Which biaxial strain in the (100) plane gives Ba2TaBiO6 (C2/m) a volume per atom of 15.53 Å³? The tolerance is 0.02 Å³. Runs with PET-OMAD-S in UPET settle this. Runs are available only at the following settings: -1.5, -1, -0.5 and 0 %.

A first calculation at 0 % yields 15.57 Å³.
It is known that stretching a crystal usually gives it more volume. The value reached so far is too high. The next run therefore uses −1 %. Its result is 15.36 Å³.
The results at −1 % and 0 % bracket the target. A run at −0.5 % lies between them. Its value is 15.46 Å³.
The settings −0.5 % and 0 % are neighbours among those available. The target of 15.53 Å³ lies between their results. Neither result is within the tolerance. The closer of the two is 0 %, with 15.57 Å³. A straight line between the two results reaches the target at about −0.18 %.